Target: a Young's modulus of 56 GPa within 5 GPa. Candidates: 15 crystals of 5 elements. Calculations: PET-OMAD-S, UPET, one at a time.

The table lists the volume per atom of each candidate as obtained in earlier calculations.

| candidate | structure | volume per atom (Å³) |
|---|---|---|
| MgSnPb4Se4S2 | P2/m | 25.800 |
| ZrCuAgHgS4 | I-4 | 22.061 |
| ZnHgSiSe2S2 | C2 | 22.610 |
| Cs2SnPbBrCl5 | P4/mmm | 35.215 |
| Ba3Al3Si2GeH3 | R3 | 20.488 |
| Mg3CdHgSe4S | Pm | 26.313 |
| Zn2Cd2TeSeS2 | P-42_1m | 24.763 |
| Cu2AgAuPd2Sn2 | Pm | 16.003 |
| Cs4GeSnICl11 | Cm | 31.480 |
| Ga4Cu2P2Se3S | C2 | 20.428 |
| AlGa3InAs3P2 | Cm | 22.672 |
| AlGa2In3AsP5 | P1 | 23.095 |
| SrCa3Zn2W2O12 | P1 | 11.790 |
| Zr2HfTiSi3Ge | Pm | 16.758 |
| AlIn3Sb2PN | Pmm2 | 24.562 |

Among crystals of 5 elements, a larger volume per atom has mostly gone with a lower Young's modulus in earlier results. The choice of candidate follows this trend. Starting with SrCa3Zn2W2O12, the Young's modulus comes out as 157 GPa. The result exceeds the target. Next: AlGa2In3AsP5, whose volume per atom is larger (23.095 Å³). Result: 87 GPa. Linear estimate from the last two results: volume per atom about 28.101 Å³. Closest remaining candidate: Mg3CdHgSe4S, at 26.313 Å³. Result: 37 GPa. Estimate (straight line, last two results): volume per atom of 25.090 Å³. Remaining candidate closest to it: Zn2Cd2TeSeS2, 24.763 Å³. Result: 56 GPa. This meets the target of 56 GPa, so the search ends with this crystal.